The aim is to find the share of In replaced by Y at which the lattice parameter a of In2O3 (Pbcn) reaches 8.01 Å, within 0.01 Å. Calculations with r2SCAN in the unnamed code answer this. The set of possible settings was limited to 0, 25, 62.5, 75 and 100 %.

At 25 %, the calculation yields 8.04 Å. The result is above the target. With only one point, the direction is unknown. A run at 75 % gives 8.22 Å.

The change made things worse. We therefore go to the other side, at 0 %. It gives 7.97 Å. Neither 0 % nor 25 % gives a result within the tolerance. Their results lie on opposite sides of the target of 8.01 Å. The closest value is 8.04 Å, from 25 %. Linear interpolation between them gives approximately 14 %.